Finding the biaxial strain in the (001) plane that gives LiNbSO2 (Cc) the wanted minimum direct gap

The question here is what biaxial strain in the (001) plane brings the minimum direct gap of LiNbSO2 (Cc) to 1.97 eV, to within 0.01 eV. Calculations with HSE06@PBE in GPAW answer it. All structures come from an earlier relaxation with PBEsol. Calculations were possible at 0, +0.75, +1.5 and +2.25 %, and at no other settings.

Starting at 0 % gives 2.03 eV. The value from the first run is too high, and that run used the end setting of the range. So the only settings worth trying are on the opposite side. With +0.75 % the result is 1.97 eV. This one is inside the tolerance, and the search ends with two runs.